Among 12 films that contain oxygen, one with an electron affinity of 4.3 eV, within 0.1 eV, was sought by calculating candidates in sequence with VASP 6.6.1 and vdW-DF-cx. The structures used here had previously been relaxed with PBEsol.

The band gap of each candidate is known from earlier calculations and is listed in the following table.

| candidate | crystal structure | film | band gap (eV) |
|---|---|---|---|
| HfTiO4(100) | Pmn2_1 | 5.8 Å | 4.1 |
| ZrO2(100) | P4_2/nmc | 7.2 Å | 3.4 |
| LaBiO4(001) | – | 10 Å, O at the surface | 0.6 |
| CsCNO(100) | Pnma | 11.7 Å | 4.0 |
| ZrTiO4(010) | P2/c | 11.0 Å | 2.8 |
| SnO2(001) | rutile | 8.0 Å | 0.6 |
| KLaTi2O6(100) | I-42m | 10.9 Å | 2.4 |
| La5Bi5S2O18(001) | – | 10 Å, S at the surface | 0.3 |
| SnSiO4(100) | P-42_1m | 8.9 Å | 2.0 |
| SiGeO4(010) | P2_1/c | 6.5 Å | 3.1 |
| TiO2(10-11) | P3_221 | 7.8 Å | 3.4 |
| TiGeO4(010) | Cmmm | 16.1 Å | 1.1 |

Earlier results for films that contain oxygen show that those with a larger band gap mostly have a smaller electron affinity, and I used this to guide the choice.

I began with ZrO2(100), which gave 2.5 eV. As the result was below the target, the next candidate needed a smaller band gap. TiGeO4(010), with 1.1 eV, gave 6.7 eV. A straight line through the last two results put the target at a band gap of about 2.4 eV. Of the remaining candidates, KLaTi2O6(100) came nearest (2.4 eV) and gave 3.8 eV. From the last two results, a linear estimate pointed to a band gap of about 2.2 eV. Among the remaining candidates, SnSiO4(100) was closest, with 2.0 eV, and its result was 5.8 eV. I found no crystal that meets the target of 4.3 eV. Judging by the values obtained and by the rule used to choose candidates, the sought crystal would have a band gap from 2.0 eV to 2.4 eV. None of the candidates not yet computed lies in this interval. Of those computed, KLaTi2O6(100) came closest, with 3.8 eV.